The question was at which share of Tl replaced by In the band gap of Tl3SbS4 (I-43m) comes to 0.82 eV, within 0.02 eV. We answered it with rSCAN calculations in GPAW 26.7.0. All structures were first relaxed with PBE, a method other than the one used here. Only the settings 0, 33.3, 66.7 and 100 % can be computed.

At 33.3 %, the first calculation gave 1.11 eV. The value was too high, but one run cannot show the direction. We therefore ran a second calculation at 66.7 % and obtained 0.89 eV.

The direction was right, but the step too small. We therefore continued to 100 % and obtained 0.83 eV. This lies within the tolerance of the target value. No further runs are needed.

A complete record of the runs, in the order in which they were made, is given in the table below.

```
share replaced (%),band gap (eV)
33.3,1.11
66.7,0.89
100,0.83
```